Finding the biaxial strain in the plane normal to [001] that gives Sn (I4_1/amd) the wanted pressure

At which biaxial strain in the plane normal to [001] does the pressure of Sn (I4_1/amd) reach -1.2 GPa, within 0.2 GPa? I answer this question with PBE calculations in the unnamed code. For this question, I am limited to -4.59, -4.45, -3.35 and +2 %.

My first run is at -4.59 %. The result is 3.3 GPa. My result is too high at this point. Since stretching a crystal lowers the pressure in it, the next setting should be -4.45 %. It gives 3.2 GPa. Fitting a straight line through the two latest runs, I estimate +1.71 %. At +2 %, the closest setting available, the value is -1.1 GPa. With -1.1 GPa at +2 %, the target of -1.2 GPa is met after three runs.